Target: an effective electron mass of 0.302 mₑ, within 0.010 mₑ. Candidates: 11 crystals that contain germanium. Method: PBEsol in the unnamed code, one calculation per candidate.

For every candidate, earlier calculations provide the minimum direct gap, listed below.

```
candidate    structure  minimum direct gap (eV)
K2Ag2SiGeO6         C2                      1.4
GeO2            rutile                      1.6
Ca2ZrGeO6         Amm2                      3.2
Mg2SiGeN4           Pc                      3.6
ZrSiGe2O6         Pmm2                      2.3
SiGeSn2O8         P2/m                      1.5
HfGeO4            C2/m                      3.7
GeSnO4            P6_3                      2.6
BaZr2GeO6         Pmm2                      3.3
GeSnO4           P-6m2                      2.0
ZrGeO4            Cmmm                      1.4
```

For crystals that contain germanium, earlier data suggest the minimum direct gap and the effective electron mass mostly rise together: a larger minimum direct gap usually means a larger effective electron mass. This steers the search.

1. The search opens with SiGeSn2O8, and the result is 0.231 mₑ.
2. Too low, so the next pick has a larger minimum direct gap. That is GeO2, at 1.6 eV, and it comes out at 0.230 mₑ.
3. The result for GeO2 moved away from the target, against the rule of thumb, so minimum direct gap is not all that counts. The search goes on. Since the value falls short, we turn to GeSnO4 (P-6m2), with a larger minimum direct gap of 2.0 eV. The result is 0.298 mₑ.

So GeSnO4 (P-6m2) is the match, at 0.298 mₑ, found after three runs.